The question for Nb3SnPb2O9 (P-3m1) is at which strain along [11-20] under uniaxial stress its volume per atom reaches 13.155 Å³, within 0.005 Å³. We answer it with PET-OMAD-S calculations in UPET 0.3.1. Runs exist for -2, -1, 0, +1 and +2 % and for no other settings, so the question has to be answered on this grid.

We start at 0 % and obtain 13.177 Å³. Our current result is too high. We know from physics that stretching a crystal usually gives it more volume. This points to −2 % as the next setting, and the calculation gives 13.121 Å³.

The linear estimate from the last two runs is about −0.8 %. The nearest available setting is −1 %, and there the value is 13.152 Å³. This agrees with the target within the tolerance, which concludes the search.